Selection among crystals that contain cadmium by band gap

This memo records a search among 10 crystals that contain cadmium for a band gap of 0.387 eV within 0.040 eV, calculating one candidate at a time with r2SCAN+SOC in the unnamed plane-wave code. Candidate mean nearest-neighbour distances from earlier calculations are tabulated below.

| candidate | structure | mean nearest-neighbour distance (Å) |
|---|---|---|
| MgCd3 | P6_3/mmc | 3.0880 |
| MgCdTe2 | P-3m1 | 3.0094 |
| Cd2TeSe | R3m | 2.7023 |
| ZnCdHgSe3 | P3m1 | 2.5557 |
| ZrCdSeC | P3m1 | 2.2233 |
| CdHgSnSe3 | P3m1 | 2.6944 |
| MgCdHgSe3 | P3m1 | 2.6188 |
| Zr4Ti4CdAg3 | I4mm | 2.8556 |
| MgCdSe2 | P-3m1 | 2.7895 |
| ScCd2Ru | Heusler | 2.8693 |

Earlier results for crystals that contain cadmium show that a larger mean nearest-neighbour distance mostly goes with a smaller band gap. This guides the choice among crystals that contain cadmium. Starting with MgCdHgSe3, the calculated band gap is 0.570 eV. The last value is too high. Moving to a larger mean nearest-neighbour distance, the next candidate is Cd2TeSe, with 2.7023 Å. It gives 0.397 eV. Cd2TeSe meets the target with 0.397 eV, after two runs.